At which shear strain between [110] and [001] does the mean nearest-neighbour distance of BeSe (zinc blende) come to 2.200 Å, within 0.001 Å? Runs with PBEsol in VASP 6.6.1 were made to find out. Only the settings 0, +1.5, +3 and +4.5 % were available for the runs.

The run at +1.5 % came first and gave 2.215 Å. Too high so far. One run alone could not show the direction, and a second was made at 0 %, with 2.223 Å.

A linear estimate from the last two runs put the target at about +4.3 %. The run was made at +4.5 %, the nearest available, and gave 2.200 Å. This was close enough to 2.200 Å, and the search was closed after three runs.